Among 8 crystals with the bcc structure, the aim is to find one whose Fermi velocity is 3.534 ×10⁵ m/s, within 0.200 ×10⁵ m/s. Each candidate is calculated in turn with PW91 using GPAW.

For each candidate, the volume per atom is already known from earlier calculations:

```
candidate	volume per atom (Å³)
V	13.49
Ag	17.92
Fe	11.46
Ta	18.25
W	16.12
Ni	10.97
Mo	15.78
Nb	18.00
```

For crystals with the bcc structure, earlier results suggest that the Fermi velocity is mostly higher where the volume per atom is larger. The choice of candidates follows this trend.

Starting with W, the Fermi velocity comes out at 8.028 ×10⁵ m/s. To bring the value down, a crystal with a smaller volume per atom is chosen: Fe, at 11.46 Å³. It gives 3.990 ×10⁵ m/s. That is too high, so a crystal with a smaller volume per atom comes next: Ni, whose volume per atom is 10.97 Å³. It gives 2.716 ×10⁵ m/s. The search ended without a match. Judging by the results so far and the rule that guided the search, the wanted crystal should have a volume per atom between 10.97 Å³ and 11.46 Å³, but none of the untried candidates falls in that range. The closest result was that of Fe, at 3.990 ×10⁵ m/s.